We want the biaxial strain in the plane normal to [001] that brings the pressure of Hf (hcp) to 2.3 GPa, with a tolerance of 0.3 GPa. To find it, we run calculations with LDA in the unnamed code at several settings. Only the settings -2.5, -2, -1.5, -1, -0.5, +0.5, +1, +1.5, +2, +2.5 and +3 % are open to us, so we work with these.

Run one is at +2 % and yields −2.7 GPa.

So far the result is too low. Here it helps that stretching a crystal lowers the pressure in it. Following that, we move to −0.5 %, which gives 0.7 GPa.

A linear estimate from the last two runs puts the target at roughly −1.68 %. The nearest setting we can use is −1.5 %, which gives 2.2 GPa.

That is close enough to the target of 2.3 GPa, and we can stop.